# Selecting from crystals that contain arsenic by effective electron mass

The aim was to find, among 13 crystals that contain arsenic, a crystal with an effective electron mass of 0.66 mₑ within 0.02 mₑ. Calculations used PBEsol in GPAW, one candidate after another.

The table below lists the band gap of each candidate from earlier calculations.

| candidate | structure | band gap (eV) |
|---|---|---|
| K10Au2AsP3 | P3m1 | 0.51 |
| Li4Zn4AsP3 | P-43m | 0.89 |
| K2NaAsCl6 | Fm-3m | 3.02 |
| AlGa3InAs5 | C2 | 0.41 |
| SrCdAsF | P4/nmm | 0.91 |
| AlGa4As5 | Cm | 0.67 |
| SrLiAs | P-6m2 | 0.60 |
| BaHfAs2O8 | P-3m1 | 3.66 |
| KMgAs | P4/nmm | 1.22 |
| Au6SbAsS6 | R3 | 1.00 |
| Al2InAs2P | I-4m2 | 1.18 |
| Al2Ga3InAs6 | P31m | 0.42 |
| Li7TaAs4 | C2/c | 1.54 |

Among crystals that contain arsenic, a larger band gap mostly goes with a larger effective electron mass, according to earlier results. This trend guided the search.

For Li4Zn4AsP3, the first candidate, the effective electron mass is 0.29 mₑ.

The value is too low. The next candidate, Li7TaAs4, has a larger band gap of 1.54 eV and gives 0.66 mₑ.

This is the crystal that was sought.